The aim is to find the pressure at which TiCo4Ge (P-6m2) has a density of 9.2 g/cm³ (tolerance 0.1 g/cm³). Calculations were run with SevenNet-l3i5 in SevenNet 0.13.0. The available settings are limited to 0, 5, 10 and 20 GPa.

Starting at 0 GPa, the value obtained is 8.4 g/cm³. It is known that pressure raises the density. As the value at this point was too low, 5 GPa was chosen next and returned 8.6 g/cm³. From a linear estimate the target should lie at roughly 20.0 GPa. The run is made at 20 GPa, the closest available setting, and returns 9.1 g/cm³. This meets the target within the tolerance, and the search finished after three runs.